The gap between filled and empty levels of nickel-doped crystals: a search for a wanted value

Among 10 nickel-doped crystals, we look for one whose gap between filled and empty levels is 0.10 eV, to within 0.02 eV. Each candidate is calculated separately with PBEsol, using GPAW.

Before starting, it helps to recall the change in volume per atom of the candidates, known from earlier calculations:

```
candidate,crystal structure,defect,change in volume (%)
AlBO3,R-3c,"Ni-doped, cell of 40 atoms",0.3
GaCuI4,I-4,"Ni-doped, cell of 30 atoms",-0.1
SiS2,I-42d,"Ni-doped, cell of 24 atoms",-1.3
NaFeO2,P4_12_12,"Ni-doped, cell of 32 atoms",-0.6
Ba2ZrHfO6,P4/mmm,"Ni-doped, cell of 40 atoms",-2.8
Ca4BiAs,I4mm,"Ni-doped, cell of 30 atoms",0.0
MgZnAl4S8,F-43m,"Ni-doped, cell of 28 atoms",-1.3
Co4Si3Ge,R3,"Ni-doped, cell of 32 atoms",0.2
SrTiO3,cubic perovskite,"Ni-doped, cell of 40 atoms",-1.6
CoF2,P4_2/mnm,"Ni-doped, cell of 24 atoms",-0.6
```

In earlier results for nickel-doped crystals, crystals whose change in volume per atom is larger mostly have a gap between filled and empty levels that is smaller. This gives us a reasonable order in which to try the candidates.

We start the search with Ni-doped Co4Si3Ge and obtain 0.00 eV. We are below the target, and a crystal with a smaller change in volume per atom comes next: Ni-doped Ca4BiAs, at 0.0 %. Its result is 0.00 eV. The result is below the target. We therefore choose a candidate with a smaller change in volume per atom, namely Ni-doped NaFeO2 at -0.6 %, and obtain 0.74 eV. A linear estimate gives a change in volume per atom of about -0.1 %. Among the remaining candidates, Ni-doped GaCuI4 comes closest at -0.1 %. It gives 0.10 eV. The result lies within the tolerance, which makes this the crystal sought. No further candidates need to be checked.